At which biaxial strain in the (11-20) plane does the volume per atom of ScAlO3 (R32) reach 10.15 Å³, within 0.02 Å³? We answer this with PBEsol calculations in Quantum ESPRESSO 7.5. Runs are restricted to -1.5, -0.75, 0, +0.75 and +1.5 %, and no other settings can be requested.

A first run at 0 % yields 10.05 Å³. Stretching a crystal usually gives it more volume. With the value so far too low, the search continues at +1.5 %, which yields 10.23 Å³.

A linear estimate from the last two points puts the target near +0.83 %. We run at +0.75 %, the closest setting, and get 10.14 Å³. The result lies within the tolerance, and the search ends after three runs.

All runs from this page are collected below in the order they were carried out.

| strain (%) | volume per atom (Å³) |
|---|---|
| 0 | 10.05 |
| 1.5 | 10.23 |
| 0.75 | 10.14 |